This section asks one question. What biaxial strain in the (001) plane gives Ta3VO10 (Pm) a density of 6.65 g/cm³, within 0.01 g/cm³? Runs with PET-OMat-S+D3(BJ) in UPET settle it. We can compute results at -0.8, 0, +0.8 and +1.6 %, and at no other setting.

At 0 %, the first run yields 6.58 g/cm³. A value that is too low calls for a change of setting. Since stretching a crystal usually lowers its density, the change went toward −0.8 %. This gave 6.65 g/cm³. This is within the tolerance, and the search ends.